At which biaxial strain in the (0001) plane does the strain normal to the plane of GeSb4Te7 (P-3m1) reach -2.075 %, within 0.200 %? This section answers the question with rVV10 calculations in the unnamed code. Calculations are available at -2, -1, +1 and +2 % and at no other settings.

We start at +1 %. This gives -1.063 %.

At this point the value is too high. It is known that a crystal that is stretched in a plane usually gets thinner across it, so the search moves to +2 %. The result there is -2.111 %. This is within the tolerance, so the search ends after two runs.